Adjusting pressure to set the lattice parameter c of NiPdPt2Si4 (Pm)

Objective: find the pressure at which the lattice parameter c of NiPdPt2Si4 (Pm) reaches 6.0098 Å within 0.0070 Å. Each run is a MACE-MPA-0 calculation in MACE. Runs are available only at the following settings: 0, 5, 10, 15 and 20 GPa.

First run: setting 0 GPa, result 6.0504 Å.

As pressure usually shortens the lattice parameters, a value that is too high indicates on which side to continue. The next run uses 10 GPa and yields 5.9720 Å.

From a linear estimate the target lies at about 5.2 GPa. At 5 GPa, the nearest available setting, the value is 6.0063 Å.

The search is terminated: the tolerance is satisfied after three runs.

All runs described above are listed below in order of execution.

| pressure (GPa) | c (Å) |
|---|---|
| 0 | 6.0504 |
| 10 | 5.9720 |
| 5 | 6.0063 |